Problem: at which number of layers does the minimum direct gap of BN (P-6m2) reach 4.513 eV, within 0.010 eV? We answer this with calculations using LDA in FLEUR. The geometries used here come from an earlier relaxation with rVV10. The allowed settings are 1, 2, 3 and 4 layers, and no others.

A first calculation at 2 layers yields 4.360 eV.

We are below the target. To find the direction, we make a second run at 1 layer. It yields 4.513 eV.

The value matches the target within the tolerance. The search is complete after two runs.